## The strain along [100] under uniaxial stress at which Sr2HfTiO6 (P4/mmm) reaches a chosen transverse strain

I looked for the strain along [100] under uniaxial stress at which Sr2HfTiO6 (P4/mmm) has a transverse strain of -0.144 %, allowing 0.030 % either way, using PBEsol in Quantum ESPRESSO 7.5. The calculations can only be carried out at -1, -0.5, +0.5 and +1 %, so the answer is limited to these settings.

The starting point was +1 %, where the result was -0.253 %. With the result too low, I relied on the fact that a crystal that is stretched in one direction usually shrinks across it. That points towards +0.5 %, which gave -0.128 %. As this is within the tolerance, no further runs were needed. The search took two runs in total.